### How the volume per atom of Hf2TiVO8 (Pmm2) depends on pressure

At what pressure does the volume per atom of Hf2TiVO8 (Pmm2) come to 12.792 Å³, to within 0.020 Å³? I looked for it with SevenNet-l3i5, run in SevenNet. At the moment the only settings I can compute are 0, 1.5, 3 and 4.5 GPa.

Starting at 0 GPa, I got 12.904 Å³. Right now the value is too high. Since pressure lowers the volume per atom, I moved to 3 GPa. The value there is 12.668 Å³. A straight line through the last two runs reaches the target at about 1.4 GPa. The nearest available setting is 1.5 GPa, which gives 12.784 Å³. This is close enough to 12.792 Å³. The search ends after three runs.